The task is to find the biaxial strain in the (11-20) plane at which WSi2 (P6_222) has a strain normal to the plane of −0.5 %, within 0.1 %. I use r2SCAN+rVV10 calculations in VASP for it. I can run the calculations at -2, -1, +1 and +2 % and at no other settings.

Starting at −2 %, I get a value of 1.1 %.

The value so far is too high. Since a crystal that is stretched in a plane usually gets thinner across it, I move to +1 %, which gives −0.5 %.

This meets the target −0.5 % within the tolerance, so no further runs are needed.